We search for the thickness of a film with (110) faces that brings the minimum direct gap of MgTe (rock salt) to 0.87 eV within 0.05 eV, using PBEsol in VASP. Runs are available at 4.2, 8.4, 12.5 and 16.7 Å and at no other setting.

The first run, at 16.7 Å, gives 0.48 eV. The opening run at the edge of the range returns a value below the target. That leaves settings on one side only, and 8.4 Å comes next, with a result of 0.87 eV. With this the search reaches 0.87 eV within the tolerance and stops.